Which of 11 crystals of space group Cmc2_1 has a Debye temperature of 380.66 K, within 20.00 K? We answer this by calculating the Debye temperature of one candidate after another with MACE-MPA-0 in MACE. The following table lists the volume per atom of the candidates, taken from earlier calculations.

```
candidate    volume per atom (Å³)
RbKTe3                     42.704
Al3As2P                    22.601
MgZnCdTeSe2                29.005
ZrHf3Si4                   17.152
Ba2MgAs2                   33.295
Si3N2O3                     9.412
AlIn2N3                    14.018
LaTaTe4                    32.337
Zn2CdTe3                   32.005
SiSn2C3                    14.236
ZrTi3Si4                   15.588
```

The choice of candidates follows a trend from earlier results for crystals of space group Cmc2_1: a larger volume per atom mostly comes with a lower Debye temperature.

The first candidate is AlIn2N3, with a calculated Debye temperature of 454.54 K.

Being above the target, the result calls for a larger volume per atom. The next candidate, ZrHf3Si4 at 17.152 Å³, gives 436.24 K.

The linear estimate from the last two results places the target near a volume per atom of 26.670 Å³. The closest remaining candidate is MgZnCdTeSe2, at 29.005 Å³, which yields 212.78 K.

A straight line through the last two results puts the target at a volume per atom of about 20.100 Å³. Of the remaining candidates, Al3As2P comes nearest (22.601 Å³), and it gives 394.04 K.

With a result matching 380.66 K, this crystal is the one sought, identified after four runs.